# Selecting a crystal by density of states near the Fermi level from crystals of space group Pm

Which of 12 crystals of space group Pm comes to a density of states near the Fermi level of 0.35 states/eV per atom, within 0.02 states/eV per atom? Calculations with PBE in the unnamed plane-wave code, made one candidate at a time, answer this. The table below lists the mean nearest-neighbour distance of each candidate, taken from earlier calculations.

<table>
<tr><th>candidate</th><th>mean nearest-neighbour distance (Å)</th></tr>
<tr><td>Co2NiPdGe4</td><td>2.3724</td></tr>
<tr><td>TiNb3Ru5W</td><td>2.6316</td></tr>
<tr><td>ZrSi3Ge2C2</td><td>2.0825</td></tr>
<tr><td>Ni4SiGe3</td><td>2.3367</td></tr>
<tr><td>TiNb3Ru5Mo</td><td>2.6297</td></tr>
<tr><td>TaNb3N4</td><td>2.0527</td></tr>
<tr><td>TiTaNb3Ru5</td><td>2.6472</td></tr>
<tr><td>FeGe3Te2SeS</td><td>2.6152</td></tr>
<tr><td>NiPdIr2Si4</td><td>2.3925</td></tr>
<tr><td>Ni4Si3Ge</td><td>2.3026</td></tr>
<tr><td>Pt4Si3Ge</td><td>2.4449</td></tr>
<tr><td>Pd4Si3Ge</td><td>2.4665</td></tr>
</table>

For crystals of space group Pm, earlier results indicate that the density of states near the Fermi level is mostly higher where the mean nearest-neighbour distance is larger. I chose the candidates accordingly.

I began with TiTaNb3Ru5, which gave 0.54 states/eV per atom.

This is too high, so I turned to a crystal with a smaller mean nearest-neighbour distance: NiPdIr2Si4, whose mean nearest-neighbour distance is 2.3925 Å. It gave 0.26 states/eV per atom.

A straight line through the last two results put the target at a mean nearest-neighbour distance of about 2.4744 Å. Of the remaining candidates, Pd4Si3Ge came nearest (2.4665 Å) and gave 0.30 states/eV per atom.

From the last two results, a linear estimate pointed to a mean nearest-neighbour distance of about 2.5590 Å. Among the remaining candidates, FeGe3Te2SeS was closest, with 2.6152 Å, and its result was 0.35 states/eV per atom.

With this result inside the tolerance, this crystal is the one sought, found after four runs.